# Finding a crystal with a given maximum zone-centre phonon frequency without LO shift among crystals that contain tin

Which of 10 crystals that contain tin has a maximum zone-centre phonon frequency without LO shift of 116 cm⁻¹, within 20 cm⁻¹? We calculate the maximum zone-centre phonon frequency without LO shift one candidate at a time with PET-OMat-S in UPET.

Below, each candidate is listed with its volume per atom from earlier calculations.

| candidate | structure | volume per atom (Å³) |
|---|---|---|
| Si3SnPbC3 | Cm | 16.150 |
| CuAu3Sn4 | P2/m | 22.791 |
| Th5Sn3 | P6_3/mcm | 31.269 |
| SiSnPbC | Cm | 21.445 |
| AuSn3 | P4/mmm | 26.919 |
| Cd2SiSnP4 | I-4 | 23.865 |
| InCu9Sn2 | P-6m2 | 15.522 |
| Y2MgSnS6 | P-6m2 | 24.666 |
| Mn4SnN4 | P-43m | 13.204 |
| CdSnTeSe | P3m1 | 35.485 |

For crystals that contain tin, earlier results mostly pair a larger volume per atom with a lower maximum zone-centre phonon frequency without LO shift. Candidates are picked with this in mind.

1. We start with Mn4SnN4, which gives 610 cm⁻¹.
2. Too high. Moving to a larger volume per atom, we try AuSn3 (26.919 Å³) and get 129 cm⁻¹.

That matches the target of 116 cm⁻¹, and the search among crystals stops here.